For IrTe2 (Pa-3), the strain along [111] under uniaxial stress is varied until the density is 10.613 g/cm³ within 0.010 g/cm³. Each run is a PET-MAD-S 1.6 calculation in UPET 0.3.1. Runs are possible only at -1.5, 0, +1.5 and +3 %.

First run at -1.5 % gives 10.757 g/cm³. Next run: +1.5 %, chosen because the value is too high and stretching a crystal usually lowers its density. It gives 10.618 g/cm³. This is within the tolerance, so the search ends.